**Finding a crystal with a chosen band gap among crystals of space group P3m1**

Which of 12 crystals of space group P3m1 has a band gap of 0.44 eV, within 0.08 eV? The band gap is calculated for one candidate at a time with HSE06 in PySCF. Structural relaxation was done beforehand with PBE, a different method from that of the calculations themselves.

The table below gives the mean atomic mass of every candidate, which is known in advance.

```
candidate	mean atomic mass (u)
Li3LaAsP	44
In2CS	68
SiSn	73
Al2InP3	44
InAuTeSe	130
Si3Sn	51
B2PN	17
In3SbAs2	103
Cd2SeS	84
Al2InN3	35
AlGa2Sb3	89
CdHgSeS	106
```

Among crystals of space group P3m1, a higher mean atomic mass has mostly gone with a smaller band gap in earlier results, and the search uses this as a guide. Starting with Al2InN3, the band gap comes out at 2.21 eV. Too high, so CdHgSeS is tried next, with a higher mean atomic mass of 106 u. Its result is 0.39 eV. That matches the target of 0.44 eV, and the search stops with this crystal.